In this example we search 15 films with (110) faces that contain nitrogen for a density of states near the Fermi level of 0.54 states/eV per atom, allowing 0.03 states/eV per atom, and we calculate the density of states near the Fermi level of one candidate at a time with PBE in CP2K 2026.2. Before starting, we list the mean nearest-neighbour distance of each candidate, which is known from earlier calculations.

| candidate | crystal structure | film | mean nearest-neighbour distance (Å) |
|---|---|---|---|
| WMoN(110) | I4_1md | 7.5 Å | 2.02 |
| ZrN(110) | rock salt | 8.1 Å | 2.20 |
| HfTiN2(110) | P4/mmm | 8.8 Å | 2.12 |
| HfNbCN(110) | P4/mmm | 11.2 Å | 2.19 |
| TiN(110) | rock salt | 9.0 Å | 2.05 |
| LuTiN2(110) | P4/mmm | 8.9 Å | 2.16 |
| ZrTiN2(110) | P4/mmm | 6.7 Å | 2.16 |
| ZrHfN2(110) | P4/mmm | 9.1 Å | 2.21 |
| Zr2InTlC2N2(110) | – | 9 Å, Tl at the surface | 2.20 |
| VN(110) | zinc blende | 4.6 Å | 1.86 |
| InN(110) | rock salt | 6.6 Å | 2.24 |
| HfTiCN(110) | P4/mmm | 4.5 Å | 2.14 |
| Ti2N(110) | I4_1/amd | 5.9 Å | 1.99 |
| V2N(110) | I4_1/amd | 4.2 Å | 1.90 |
| Ti2CN(110) | P4/mmm | 10.6 Å | 2.08 |

Since earlier results for films with (110) faces that contain nitrogen mostly pair a larger mean nearest-neighbour distance with a lower density of states near the Fermi level, we can use the mean nearest-neighbour distance to steer the search among these candidates.

1. Beginning with ZrTiN2(110), we find a density of states near the Fermi level of 0.44 states/eV per atom.
2. As the last result is too low, we pick HfTiN2(110), whose mean nearest-neighbour distance of 2.12 Å is smaller, and find 0.52 states/eV per atom.

With this result inside the tolerance, we have found the crystal we were looking for.